# Finding the pressure that gives Na2CO3 (C2/m) a chosen band gap

Our task is to find the pressure for which the band gap of Na2CO3 (C2/m) comes to 3.83 eV, allowing a deviation of 0.05 eV. The calculations are done with PBEsol in the unnamed plane-wave code. The calculations can only be run at the following settings: -2, -1, 0, 1.8, 4.2 and 9 GPa.

A first run at 0 GPa returns 3.95 eV. This is too high, and a single run does not tell us which way to go. So we make a second run, at 4.2 GPa, which gives 4.38 eV. A linear estimate from the last two runs puts the target at roughly −1.2 GPa. The nearest setting available is −1 GPa, and the run there yields 3.81 eV. That is close enough to the target of 3.83 eV, and no further runs were needed. In total the search took three runs.